This search aims to find which of 15 films with (001) faces that contain germanium reaches a work function of 5.1 eV, to within 0.1 eV. The calculations use PBEsol in GPAW 26.7.0, one crystal after another. What earlier calculations tell us about the mean nearest-neighbour distance of the candidates is summarised in this table.

| candidate | crystal structure | film | mean nearest-neighbour distance (Å) |
|---|---|---|---|
| W3Si4Ge2(001) | – | 12 Å, Ge at the surface | 2.604 |
| CoNiSiGe(001) | P2_1/m | 11.7 Å | 2.285 |
| TiSiGe(001) | C2/c | 4.3 Å | 2.504 |
| Ru2SiGe(001) | P2_1 | 14.3 Å | 2.402 |
| Ge2Pb(001) | – | 7 Å, Ge at the surface | 2.956 |
| ScGe(001) | Cmcm | 9.3 Å | 2.643 |
| Hf2W5Si5Ge3(001) | – | 12 Å, Hf at the surface | 2.574 |
| Pt2SiGe(001) | P2_1/c | 3.7 Å | 2.445 |
| RhGe(001) | Pnma | 12.9 Å | 2.446 |
| CoPtSiGe(001) | P2_1 | 16.5 Å | 2.357 |
| Ta2NbSi2Ge4(001) | C222 | 13.4 Å | 2.612 |
| Pt2Ge3(001) | Pnma | 9.3 Å | 2.455 |
| Ta3Si5Ge(001) | C2 | 6.6 Å | 2.610 |
| Re2SiGe(001) | P2_1 | 9.7 Å | 2.426 |
| Ti3Nb2Ge10(001) | – | 11 Å, Nb at the surface | 2.618 |

Past results for films with (001) faces that contain germanium suggest that a larger mean nearest-neighbour distance mostly comes with a smaller work function. The search leans on that tendency when picking candidates.

The calculation begins with Ta2NbSi2Ge4(001) and returns 4.4 eV.

The value lies below the target. A smaller mean nearest-neighbour distance is needed, and CoPtSiGe(001), with 2.357 Å, gives 5.1 eV.

The result sits close enough to the target to settle the matter, and the search ends with this crystal after two runs.